Adjusting pressure to obtain a given change in volume per atom for ZnPbTe2 (P-6m2)

Aim: the pressure that brings the change in volume per atom of ZnPbTe2 (P-6m2) to -2.1 %, within 0.3 %. Method: PET-OMat-S+D3(BJ) in UPET. I can run the calculations only at the following settings: 0.5, 1, 1.5 and 2 GPa.

At 1.5 GPa, the first calculation yields -5.9 %. The value is too low, but I do not yet know the direction. At 1 GPa, I obtain -4.3 %. A straight line through the last two runs reaches the target at about 0.31 GPa. The nearest available setting is 0.5 GPa, which gives -2.3 %. This is within the tolerance, so I stop here.